### Searching crystals that contain cobalt for a given density

We search 16 crystals that contain cobalt for a density of 5.01 g/cm³, within 0.20 g/cm³, calculating one candidate after another with PBEsol in VASP.

Here is the mean atomic mass of every candidate, which we know beforehand.

| candidate | structure | mean atomic mass (u) |
|---|---|---|
| CoNiSi2 | Pmm2 | 43 |
| Co3NiRu3 | R3m | 77 |
| Co4NiRu5 | P4/mmm | 80 |
| CoRhRu2 | Pmm2 | 91 |
| CoIrSi2 | P2_1 | 77 |
| LuCo4P2 | P4_2/mnm | 68 |
| CoCu3 | P6_3/mmc | 62 |
| Ti4FeCoO8 | F-43m | 31 |
| Co6NiRuSi16 | Fm-3m | 40 |
| CoNiPtSi6 | Imm2 | 53 |
| CoAs | Cmc2_1 | 67 |
| Co3Rh | Cu3Au type | 70 |
| MnCo2 | P-3m1 | 58 |
| CoRh | Fd-3m | 81 |
| GdMgCo4 | F-43m | 70 |
| CoPdAsP | Pmm2 | 68 |

We can use what is known for crystals that contain cobalt. In earlier results, those with a higher mean atomic mass mostly had a higher density, so that is how we pick.

Starting with CoIrSi2, we get 10.64 g/cm³. Since that is too high, we choose Co6NiRuSi16, with a lower mean atomic mass of 40 u, and obtain 5.19 g/cm³. This is the crystal we were after, found after two runs.